**Looking through films that contain titanium for a suitable work function**

There are 11 films that contain titanium to choose from, and the one wanted has a work function of 4.69 eV, to within 0.08 eV. Its work function is found by calculations with PBE in Quantum ESPRESSO 7.5, done for one candidate after another. The table below lists the mean nearest-neighbour distance of each candidate, taken from earlier calculations.

| candidate | crystal structure | film | mean nearest-neighbour distance (Å) |
|---|---|---|---|
| Ti4O5(100) | I4/m | 10.0 Å | 2.0002 |
| Ti3AgO2(10-10) | – | 10 Å, Ag at the surface | 2.1045 |
| ZrTi5N6(010) | C2/m | 13.7 Å | 2.0739 |
| TiTaW2(010) | Cmm2 | 9.2 Å | 2.7222 |
| TiCu2Mo(100) | Pmn2_1 | 6.6 Å | 2.5117 |
| TiNiGe(010) | Pnma | 5.6 Å | 2.4220 |
| ZrHfTiN3(010) | Imm2 | 9.0 Å | 2.1468 |
| Ti3Sn(111) | Cu3Au type | 4.8 Å | 2.7587 |
| HfTi4N5(001) | I4/m | 4.3 Å | 2.0972 |
| TiTaSiGe(010) | Cm | 3.6 Å | 2.5702 |
| TiPdGe(10-10) | P-62m | 3.8 Å | 2.5740 |

Previous results for films that contain titanium indicate that the work function is mostly larger where the mean nearest-neighbour distance is larger. This relation guided the search.

1. The search starts with TiNiGe(010), which gives 4.51 eV.
2. The result lies below the target, so TiCu2Mo(100) is tried next, as its mean nearest-neighbour distance is larger (2.5117 Å). It gives 4.50 eV.
3. The result for TiCu2Mo(100) moved away from the target, against the rule of thumb, so the mean nearest-neighbour distance is not all that counts. The search goes on from here. Since the result is below the target, a crystal with a larger mean nearest-neighbour distance is chosen next. This is TiPdGe(10-10), whose mean nearest-neighbour distance is 2.5740 Å, and it gives 4.54 eV.
4. Since the result is below the target, a crystal with a larger mean nearest-neighbour distance is chosen next. This is TiTaW2(010), whose mean nearest-neighbour distance is 2.7222 Å, and it gives 4.69 eV.

This result is close enough to the target of 4.69 eV, so the search ends with this crystal after four runs.